## Which biaxial strain in the (10-10) plane gives Sr2IBr3 (P-6m2) the band gap we want

You want to know what biaxial strain in the (10-10) plane brings the band gap of Sr2IBr3 (P-6m2) to 2.785 eV, give or take 0.010 eV. I find out with LDA in VASP 6.6.1. Keep in mind that the setup allows 0, +0.75, +1.5 and +2.25 % and nothing else.

At 0 %, the first run comes out at 2.925 eV. The first run was made at an extreme of the available settings, and the value obtained was too high. Only the settings on one side therefore remain, and +0.75 % is taken next. It gives 2.853 eV. The linear estimate from the last two runs puts the target at about +1.46 %. At +1.5 %, the closest setting I can use, the value is 2.780 eV. That is within the tolerance, and the search stops here.